Screening films that contain aluminium by their minimum direct gap

Here we search 9 films that contain aluminium for one whose minimum direct gap comes to 2.38 eV within 0.07 eV. Calculations with r2SCAN in the unnamed code are run for one candidate at a time.

Before starting, it helps to look at the mean nearest-neighbour distance of the candidates, which earlier calculations have already provided.

<table>
<tr><th>candidate</th><th>crystal structure</th><th>film</th><th>mean nearest-neighbour distance (Å)</th></tr>
<tr><td>AlGa2In2Sb5(11-20)</td><td>R3m</td><td>6.8 Å</td><td>2.7054</td></tr>
<tr><td>AlGa2AsP2(11-20)</td><td>P3m1</td><td>3.9 Å</td><td>2.3051</td></tr>
<tr><td>AlGa2As3(100)</td><td>Imm2</td><td>6.0 Å</td><td>2.4381</td></tr>
<tr><td>AlGa2In3P6(100)</td><td>C2</td><td>12.0 Å</td><td>2.3995</td></tr>
<tr><td>Sc2AlCu3O6(11-20)</td><td>–</td><td>10 Å, Al at the surface</td><td>1.8554</td></tr>
<tr><td>AlGaIn3Sb5(11-20)</td><td>R3m</td><td>4.5 Å</td><td>2.7023</td></tr>
<tr><td>AlCuO2(10-10)</td><td>P6_3/mmc</td><td>4.9 Å</td><td>1.8337</td></tr>
<tr><td>Al5GaN6(10-10)</td><td>P31m</td><td>4.7 Å</td><td>1.8220</td></tr>
<tr><td>Al2CuAsSe2(100)</td><td>I-4m2</td><td>7.9 Å</td><td>2.3808</td></tr>
</table>

Among films that contain aluminium, earlier results show that the minimum direct gap is mostly smaller when the mean nearest-neighbour distance is larger. This guided which candidate we tried. First we calculate AlGa2In2Sb5(11-20), which gives 0.65 eV. We need to bring the value up, so the next crystal should have a smaller mean nearest-neighbour distance. We pick Sc2AlCu3O6(11-20) (1.8554 Å) and get 2.51 eV. The result is above the target. Following the rule of thumb, we turn to a larger mean nearest-neighbour distance and try AlGa2AsP2(11-20) (2.3051 Å), which gives 2.39 eV. This crystal fulfils the target of 2.38 eV. It is the one we were looking for, found after three runs.